To find a crystal with a mean nearest-neighbour distance of 2.60 Å, within 0.03 Å, candidates from a set of 12 crystals that contain vanadium are calculated one by one. The calculations use r2SCAN+D3(BJ) in the unnamed code.

For every candidate, the mean atomic mass is already known. It is given in the following table.

| candidate | mean atomic mass (u) |
|---|---|
| VS2 (rutile) | 38.35 |
| Nb3VC2 (P3m1) | 58.95 |
| Ti3VSi4 (Pmmm) | 38.36 |
| VS2 (CdI2 type) | 38.35 |
| V2In (I4/mmm) | 72.23 |
| Hf4Ta3VSi8 (Pmm2) | 95.78 |
| VMo3Te4S4 (Pm) | 81.45 |
| V2O5 (Pmmn) | 25.98 |
| VGeS4 (I4_1md) | 41.97 |
| TiVSi4 (Amm2) | 35.19 |
| TiV2C2 (R-3m) | 34.75 |
| YScV2O8 (I-4) | 30.31 |

For crystals that contain vanadium, the mean atomic mass and the mean nearest-neighbour distance have mostly risen together in earlier results. Those with a higher mean atomic mass tend to have a larger mean nearest-neighbour distance, and this guides the choice. First, VGeS4 is calculated. Its mean nearest-neighbour distance is 2.28 Å. That is below the target. The next candidate therefore has a higher mean atomic mass: V2In, at 72.23 u, which gives 2.61 Å. The search stops here, since this crystal is the one that was looked for.